For Si3Ge4Sn (Amm2), we look for the share of Ge replaced by C at which the lattice parameter a equals 3.216 Å within 0.030 Å. Each run uses MACE-MPA-0 in MACE. We can run the calculation only at 0, 62.5, 87.5 and 100 %.

We start the search at 0 %, which gives 4.023 Å. With the first run at the outermost setting and its value too high, all remaining settings lie on a single side. The calculation therefore continues with 62.5 %, which yields 3.280 Å. We continue in the same direction, since the last step does not go far enough, and run at 87.5 %. This gives 3.271 Å. Still short of the target after a step in the right direction, we go on to 100 % and obtain 3.206 Å. The result is close enough to the target of 3.216 Å, so no further run is needed. Interpolating between the runs, we expect exactly 3.216 Å at about 98.1 %.